Finding the biaxial strain in the (010) plane that gives AlGa2InO6 (Cm) a chosen minimum direct gap

Which biaxial strain in the (010) plane gives AlGa2InO6 (Cm) a minimum direct gap of 1.88 eV? The tolerance is 0.01 eV. Runs with PBEsol in Quantum ESPRESSO settle this. Each run must use one of the settings -1.5, -0.75, 0, +0.75 and +1.5 %.

The search starts at 0 %. The value there is 1.96 eV. The result is too high. A second point is needed to find the direction. At +1.5 % the value is 1.81 eV. The last two runs define a straight line. It meets the target at about +0.80 %. At +0.75 %, the nearest setting, the value is 1.89 eV. The target is met at +0.75 %. The value there is 1.89 eV. The search used three runs.